The task is to find, among 9 crystals that contain molybdenum, one with a density of states near the Fermi level of 0.31 states/eV per atom within 0.02 states/eV per atom. The density of states near the Fermi level is calculated with SCAN+rVV10 in VASP, candidate by candidate. The volume per atom of each candidate is known from earlier calculations:

```
candidate         volume per atom (Å³)
TiMo (Cmmm)                       15.7
Mo4C3 (Cmmm)                      11.1
Ga6Mo (Fm-3m)                     16.6
MoB (I4_1/amd)                    10.2
NbMo (Cmmm)                       16.5
TaMo (Cmmm)                       16.4
TaW5Mo2 (I4/mmm)                  15.8
WMoSi4 (P4/mmm)                   13.3
Zr2Mo2C3N (R-3m)                  11.5
```

Among crystals that contain molybdenum, a larger volume per atom has mostly gone with a higher density of states near the Fermi level in earlier results, and the choice follows this.

Starting with Mo4C3, we obtain a density of states near the Fermi level of 0.39 states/eV per atom. Above target. The next candidate, MoB, has a smaller volume per atom of 10.2 Å³ and gives 0.30 states/eV per atom. The target of 0.31 states/eV per atom is met, and the search ends with this crystal.